## Density of Li2Te (antifluorite) as a function of pressure

This search varies the pressure for Li2Te (antifluorite). The target is a density of 3.491 g/cm³, give or take 0.009 g/cm³. The calculations use r2SCAN+D3(BJ) in GPAW. The settings available for runs are 0, 0.5, 1 and 1.5 GPa, and no others.

The search begins with a run at 0.5 GPa, which gives 3.549 g/cm³.

The current value is too high. The next setting follows from physics, because pressure raises the density. We choose 0 GPa. It yields 3.489 g/cm³. This falls within the tolerance of the target value, 3.491 g/cm³. The search ends after two runs.